Aim: among 9 crystals of space group Cmm2, find one with a band gap of 3.33 eV, within 0.10 eV. Candidates are calculated one by one with r2SCAN in VASP. Each candidate's mean atomic mass is known beforehand. The values are as follows.

| candidate | mean atomic mass (u) |
|---|---|
| Si5GeSn2 | 56.31 |
| WMo | 139.90 |
| ZrHf2SiO8 | 50.36 |
| AlIn3As2P2 | 72.90 |
| NbCu3S2O2 | 47.46 |
| TiVW2S8 | 60.25 |
| TaIr2WO8 | 73.10 |
| Hf2TiSiO8 | 46.74 |
| Si2GeSnO8 | 31.29 |

Earlier results for crystals of space group Cmm2 show that those with a higher mean atomic mass mostly have a smaller band gap. This guides the choice here, though the rule is drawn from crystals of space group Cmm2 only.

The first candidate is AlIn3As2P2, with a band gap of 1.12 eV. Since the value is too low, Si2GeSnO8 is chosen for its lower mean atomic mass of 31.29 u. Its result is 3.29 eV. This crystal is the one sought. The search is complete after two runs.